Using Quantum ESPRESSO 7.5 with LDA, we search for the biaxial strain in the (0001) plane at which Na3LiS4 (P-3m1) has a band gap of 1.032 eV, to within 0.010 eV. Runs can be done at -2.4, -1.2, 0, +1.2 and +2.4 %, but not at any setting in between or beyond.

The search begins at 0 %, with a result of 1.163 eV. We are above the target, and with only one run we cannot say which way to go. Trying -1.2 % gives 1.100 eV. A linear estimate from the last two runs points to about -2.5 %. We use -2.4 %, the nearest setting we can run, and obtain 1.028 eV. This run at -2.4 %, with 1.028 eV, is close enough to 1.032 eV, and the search ends here after three runs.

All runs from this study are collected in the following table, from first to last.

| strain (%) | band gap (eV) |
|---|---|
| 0 | 1.163 |
| -1.2 | 1.100 |
| -2.4 | 1.028 |